I wanted to find which of 10 crystals of three elements has a band gap of 2.9 eV, within 0.1 eV, calculating the band gap for one candidate at a time with MS2 in GPAW. I list the candidates with their mean atomic mass, which was available before the search.

```
candidate              mean atomic mass (u)
TaPtSi (half-Heusler)                134.71
Pb2SeS (P4/mmm)                      131.36
Si5Ge3C4 (Pm)                         33.86
LiGaSi (half-Heusler)                 34.92
GaAlN2 (P-4m2)                        31.18
HfRhAs (half-Heusler)                118.77
Si3Ge4Sn (Amm2)                       61.69
LiIn2Ge (F-43m)                       77.30
TiSiO4 (F-43m)                        23.32
Si2GeSn (P-4m2)                       61.88
```

I guide the choice by a trend seen in earlier results for crystals of three elements: those with a higher mean atomic mass mostly have a smaller band gap. Starting candidate: HfRhAs, result 0.5 eV. To bring the value up, I picked Si3Ge4Sn, with a lower mean atomic mass (61.69 u), and got 0.4 eV. Against the rule of thumb, Si3Ge4Sn moved away from the target. Since the mean atomic mass does not decide everything, I carried on. Since the value falls short of the target, I took TiSiO4, whose mean atomic mass is lower at 23.32 u. The result was 4.5 eV. A straight line through the last two results puts the target at a mean atomic mass of about 38.29 u. Of the remaining candidates, LiGaSi comes nearest (34.92 u), and it gave 0.4 eV. By a linear estimate from the last two results, the target corresponds to a mean atomic mass near 27.85 u. The closest candidate left is GaAlN2, at 31.18 u. It gave 2.9 eV. With this result inside the tolerance, I have found the crystal, after five runs.